The goal here is to find, among 12 films with (010) faces, a crystal with an ionisation energy of 8.584 eV, within 0.100 eV. Each candidate is calculated separately with PBEsol in VASP.

Earlier calculations give the mean nearest-neighbour distance for every candidate, as shown in the following table.

```
candidate,crystal structure,film,mean nearest-neighbour distance (Å)
AlIn5As6(010),Cm,19.1 Å,2.560
Al2GaIn2P5(010),Cm,4.0 Å,2.336
AlIn2P3(010),Cc,10.5 Å,2.406
Mg4ZnO5(010),Immm,4.2 Å,2.105
Ga2AsP(010),Cm,11.7 Å,2.356
BiSbTe4(010),C2/m,4.6 Å,2.811
SiGeO4(010),P2_1/c,6.5 Å,1.763
GaIn3As2P2(010),Cm,4.2 Å,2.433
SnSiO4(010),P2_12_12,7.4 Å,1.752
MgZnO2(010),Cm,4.9 Å,1.902
KAgO2(010),P2_1/c,7.4 Å,2.116
GaAlN2(010),Cm,6.3 Å,1.842
```

We can narrow the search with a trend seen in earlier results for films with (010) faces: those with a larger mean nearest-neighbour distance mostly have a lower ionisation energy.

1. The first candidate is KAgO2(010), with an ionisation energy of 4.071 eV.
2. The value lies below the target. We therefore choose a crystal with a smaller mean nearest-neighbour distance, namely SiGeO4(010) (1.763 Å), which gives 8.531 eV.

With a result this close to 8.584 eV, this crystal is the answer, found after two runs.